The aim is to find which of 8 crystals of space group P3m1 that contain sulfur has a minimum direct gap of 1.78 eV, to within 0.04 eV. The minimum direct gap is calculated for one candidate at a time with revTPSS in VASP 6.6.1. All structures used here had previously been relaxed with PBEsol. The candidates are listed below with their mean atomic mass, which is already known.

\begin{tabular}{lr}
\hline
candidate & mean atomic mass (u) \\
\hline
MgCdS2 & 50 \\
MgZn2SeS2 & 50 \\
ZnS & 49 \\
Cd2SeS & 84 \\
MgCd2SeS2 & 65 \\
Zn2SeS & 60 \\
MgPb2SeS2 & 97 \\
ZnCd5S6 & 68 \\
\hline
\end{tabular}

For crystals of space group P3m1 that contain sulfur, previous results suggest that the minimum direct gap is mostly smaller when the mean atomic mass is higher, and the candidates are chosen with this in mind.

1. MgCdS2 is tried first and gives 2.17 eV.
2. As the result is too high, the search moves to a higher mean atomic mass, choosing MgCd2SeS2 (65 u). This gives 1.28 eV.
3. On a linear estimate, the target corresponds to a mean atomic mass near 57 u. Among the remaining crystals Zn2SeS is closest, at 60 u, and its result is 1.77 eV.

The search ends with Zn2SeS, whose value of 1.77 eV meets the target of 1.78 eV. In total, three runs were made.